There are 12 crystals that contain manganese to choose from. We look for one with a net spin moment per atom of 1.2 μB, within 0.1 μB. The net spin moment per atom is calculated with r2SCAN in VASP 6.6.1, one candidate at a time. The atomic positions and cells had already been relaxed with PBE. The density of states near the Fermi level of each candidate was calculated earlier. The next table gives these values.

```
candidate,DOS within 0.2 eV of the Fermi level (states/eV per atom)
MnFeNi2 (P4/mmm),0.638
MnAlNi6 (P4/mmm),0.549
MnAl2Ag (P4/mmm),0.363
Mn2PdPt (P4mm),0.826
Mn2Al4NiHg (Pmmm),0.395
MnFe2Pd3 (P2/m),0.532
MnFeCo2 (P2/m),0.475
Mn3Si (Fm-3m),0.843
MnCo3 (P-6m2),0.712
Mn4AlInC2 (P-6m2),0.417
MnCdTe2 (P4/mmm),0.206
Mn2FeNi4Pt (P4mm),0.571
```

Earlier results for crystals that contain manganese show a trend. Those with a higher density of states near the Fermi level mostly have a larger net spin moment per atom. We use this to choose the next candidate.

We begin with Mn3Si, which gives 1.7 μB. Too high. We move to a lower density of states near the Fermi level and choose MnCo3 (0.712 states/eV per atom). The result is 2.1 μB. Against the rule of thumb, MnCo3 moved the result away from the target. So the density of states near the Fermi level does not explain everything. The search continues. We are above the target. Next is Mn2Al4NiHg, with a lower density of states near the Fermi level of 0.395 states/eV per atom. Its result is 0.7 μB. A straight line through the last two results puts the target at a density of states near the Fermi level of about 0.508 states/eV per atom. Of the remaining candidates, MnFe2Pd3 comes nearest, with 0.532 states/eV per atom. It gives 1.9 μB. The last two results give a linear estimate. The target should lie at a density of states near the Fermi level of about 0.452 states/eV per atom. Among those left, MnFeCo2 is closest at 0.475 states/eV per atom. It yields 2.4 μB. Here the rule of thumb does not hold. The result for MnFeCo2 went the wrong way. The density of states near the Fermi level is not the only thing that counts. We try further candidates. We are above the target. Next is Mn4AlInC2, with a lower density of states near the Fermi level of 0.417 states/eV per atom. Its result is 1.2 μB. This is the crystal we were looking for. The search stops here.